## Search over strain along [001] under uniaxial stress for a target mean nearest-neighbour distance in LaMg (CsCl type)

The target is a mean nearest-neighbour distance of 3.4394 Å for LaMg (CsCl type), with a tolerance of 0.0006 Å. We vary the strain along [001] under uniaxial stress and compute each setting with PBE in SIESTA 5.4.2. The setup permits runs at -2, -1, 0, +1 and +2 %. No intermediate or further settings enter the calculation.

At 0 %, the first calculation yields 3.4341 Å.

The current value is too low. Since stretching a crystal usually moves its atoms apart, the search moves to +2 %, which gives 3.4392 Å. The run at +2 % yields 3.4392 Å, which lies within the tolerance. The search ends after two runs.